Which biaxial strain in the (110) plane gives Zr2SiGeO8 (I-4) a band gap of 3.78 eV, allowing 0.03 eV? The answer comes from calculations with PBE, run in VASP 6.6.1. Runs can only be done at -1.5, 0, +1.5 and +3 %. Nothing in between is available.

A first run at +1.5 % gives a value of 3.84 eV.

Too high so far, and one run alone gives no direction. At −1.5 %, the second run yields 3.98 eV.

A straight line through the two latest runs crosses the target at about +2.8 %. The run at +3 %, nearest to this, gives 3.70 eV.

No available setting meets the tolerance. The neighbours +1.5 % and +3 % bracket 3.78 eV, and of these +1.5 % comes closest at 3.84 eV. Linear interpolation puts the target near +2.1 %.